At which biaxial strain in the (001) plane does the density of Zr2HfCN2 (C2/m) attain 8.959 g/cm³, within a tolerance of 0.009 g/cm³? This question is addressed by PET-OMat-S calculations in UPET. The set of settings at which runs were possible comprises -0.5, 0, +0.5 and +1 % and no others.

At 0 %, the first result is 9.021 g/cm³. The current value is too high. As stretching a crystal usually lowers its density, the appropriate next setting is +0.5 %, for which the calculation returned 8.964 g/cm³. This falls within the tolerance, and the search is accordingly concluded.